Using VASP with r2SCAN, I looked for the share of Zr replaced by V at which the mean nearest-neighbour distance of ZrWSi (P-62m) came to 2.50 Å, allowing a deviation of 0.01 Å. The calculations could only be run at 0, 33.3, 66.7 and 100 %.

I started at 0 %, which gave 2.63 Å. The result from the first run, made at an end setting, was too high. Because no setting existed past that end, the search could only continue in one direction, and 66.7 % gave 2.52 Å. The step was in the right direction but too small. Going further to 100 % gave 2.50 Å. That matched the target of 2.50 Å within the tolerance, so I stopped.